Using LDA in FLEUR, we looked for the biaxial strain in the (110) plane at which the Fermi velocity of Rh (fcc) equals 5.911 ×10⁵ m/s to within 0.020 ×10⁵ m/s. The geometries were taken from an earlier relaxation with r2SCAN. Only the settings -2, -1, 0, +1 and +2 % are available for runs, so the search is limited to these.

The search begins at 0 %, where the value is 6.080 ×10⁵ m/s. Since the value is too high and one point alone gives no direction, we try -1 % next, which yields 6.171 ×10⁵ m/s. From a straight line through the previous two points, the target should lie at roughly +1.9 %. Running at the nearest setting, +2 %, gives 5.739 ×10⁵ m/s. Drawing a straight line through the last two results puts the target near +0.8 %, so we run at +1 %, the closest setting available, and get 5.922 ×10⁵ m/s. This meets the tolerance, and the search is finished.